Calculations with VASP at the PBE level were carried out candidate by candidate to find which of 9 crystals of space group P4/mmm has a mean nearest-neighbour distance of 2.64 Å within 0.02 Å. The following table lists the mean atomic mass, already known, for each of the candidates.

| candidate | mean atomic mass (u) |
|---|---|
| Cs2ZrBr2F4 | 65.87 |
| Ba2TaBiO6 | 76.06 |
| CsCd4As3 | 100.91 |
| ZnNiCu2 | 62.79 |
| AuHF2 | 58.99 |
| Sr2NbSnO6 | 48.29 |
| CsZr2BiO6 | 62.03 |
| TiTaAl2Co4 | 64.81 |
| ScGaP2 | 44.16 |

For crystals of space group P4/mmm, earlier results indicate that the mean nearest-neighbour distance is mostly larger where the mean atomic mass is higher. We use this to guide the choice.

1. The search starts with TiTaAl2Co4, which yields a mean nearest-neighbour distance of 2.51 Å.
2. Being too low, this led us to a candidate with a higher mean atomic mass, namely Cs2ZrBr2F4 (65.87 u), for which the calculation gives 2.63 Å.

As this value agrees with 2.64 Å within the tolerance, this is the crystal sought, and the search ends here.